**Tuning the volume per atom of Ni2Pd (P6_3/mmc) by pressure**

For Ni2Pd (P6_3/mmc), we seek the pressure at which the volume per atom equals 12.187 Å³ within 0.020 Å³, using PET-OMat-S calculations in UPET 0.3.1. For reference, the available settings are 0, 2.5, 5 and 7.5 GPa, and no others.

We begin at 0 GPa, which gives 12.684 Å³. So far the result is too high, and pressure lowers the volume per atom. The search therefore continues with 5 GPa, and the value becomes 12.345 Å³.

A straight line through the last two runs reaches the target at about 7.3 GPa. The nearest available setting is 7.5 GPa, which gives 12.194 Å³. The result meets the target within the tolerance, which ends the search after three runs.